The task is to find the biaxial strain in the (001) plane at which SrSnO3 (I4/mcm) has an in-plane stress of 7.152 GPa, to within 0.700 GPa. Calculations with SevenNet-0, run in SevenNet 0.13.0, are used for this. For this question, the available settings are -3, -1.5, +1.5 and +3 % only.

Starting at +1.5 %, the calculation gives 3.482 GPa. So far the value is too low. It is known that more stretching needs more tensile stress. The search therefore moves to +3 %, with the result 6.665 GPa. This is within the tolerance, so the search ends.